Calculations with PBEsol in GPAW are used to locate the pressure at which CoCuAg2 (Pmm2) has a lattice parameter c of 4.70 Å, within 0.01 Å. Calculations are available only at 0, 3, 6, 9 and 12 GPa.

At 0 GPa, the starting point, the value is 4.73 Å. So far the value is too high. It is known that pressure usually shortens the lattice parameters. The next run accordingly used 3 GPa and obtained 4.70 Å. This lies within the tolerance, and the search ends after two runs.